Using PET-MAD-S 1.6 in UPET 0.3.1, I searched for the strain along [0001] under uniaxial stress that gives Si5Ge3SnC3 (P3m1) a mean nearest-neighbour distance of 2.0626 Å, within 0.0005 Å. The available settings are -1, -0.5, 0, +0.5 and +1 %, and I have no runs between them.

I start at 0 %, which gives 2.0650 Å. So far the result is too high, and stretching a crystal usually moves its atoms apart. I therefore tried -1 % next and got 2.0597 Å. The last two runs, joined by a straight line, point to about -0.45 %. I take -0.5 % as the nearest setting and obtain 2.0623 Å. With this, the search is done. The result is within the tolerance, and it took three runs.

The table below lists all runs described above, in the order I made them.

```
strain (%)  mean nearest-neighbour distance (Å)
0                                        2.0650
-1                                       2.0597
-0.5                                     2.0623
```